## Biaxial strain in the (0001) plane and the volume per atom of La (P6_3/mmc)

The biaxial strain in the (0001) plane is sought at which the volume per atom of La (P6_3/mmc) comes to 33.8 Å³, to within 0.1 Å³. Runs use PBEsol with the unnamed plane-wave code. The answer is limited to the computed settings, which are -1, -0.5, 0, +0.5 and +1 %.

The search begins at 0 % with a result of 34.1 Å³.

So far the value is too high. It is known that stretching a crystal usually gives it more volume. Accordingly -0.5 % is tried next and yields 33.8 Å³. The result meets the target of 33.8 Å³ within the tolerance. The search is complete.